One at a time, 10 films with (110) faces that contain oxygen are calculated with PBE in SIESTA 5.4.2 until one gives a minimum direct gap of 2.719 eV within 0.100 eV.

As a starting point, the table below gives the mean nearest-neighbour distance of each candidate from earlier calculations.

```
candidate,crystal structure,film,mean nearest-neighbour distance (Å)
BaWO4(110),I4_1/amd,5.7 Å,1.940
Mg2CdO3(110),I4/mmm,6.7 Å,2.152
In2Si2O7(110),C2/m,15.7 Å,1.747
HfSnO4(110),C2/m,11.3 Å,2.042
Nb2O5(110),C2/m,11.0 Å,1.856
HfSiO4(110),F-43m,5.8 Å,1.704
Na2HgO2(110),I4/mmm,4.9 Å,2.147
TiO2(110),–,"13 Å, O at the surface",1.865
ZrO2(110),I4_1/amd,4.3 Å,1.983
SiO2(110),–,"12 Å, O at the surface",1.740
```

Within films with (110) faces that contain oxygen, previous results link a larger mean nearest-neighbour distance mostly to a smaller minimum direct gap. The next candidate is chosen with this in mind.

We begin with Mg2CdO3(110), obtaining 2.067 eV. A smaller mean nearest-neighbour distance is needed, and HfSnO4(110) (2.042 Å) is calculated next, returning 2.058 eV. Against expectation, HfSnO4(110) moves the result away from the target, so more than mean nearest-neighbour distance is at work. The search proceeds. Since the value is too low, BaWO4(110) is tried next, having a smaller mean nearest-neighbour distance of 1.940 Å. It yields 4.614 eV. From a straight line through the two latest points, the target lies near a mean nearest-neighbour distance of 2.016 Å. We calculate ZrO2(110), at 1.983 Å, and obtain 2.652 eV. This identifies the crystal sought, which concludes the search.